This search addresses the pressure at which CoRuSi2 (P4mm) attains a change in volume per atom of −2.760 % (tolerance 0.200 %), using Quantum ESPRESSO at the PBE level. The search was confined to the discrete settings 3, 6, 9 and 12 GPa.

The first run, at 9 GPa, gives −4.021 %. As this value lies below the target and the direction of change is not yet known, a second run is performed at 6 GPa, giving −2.769 %. The tolerance is therefore satisfied, and the search was completed after two runs.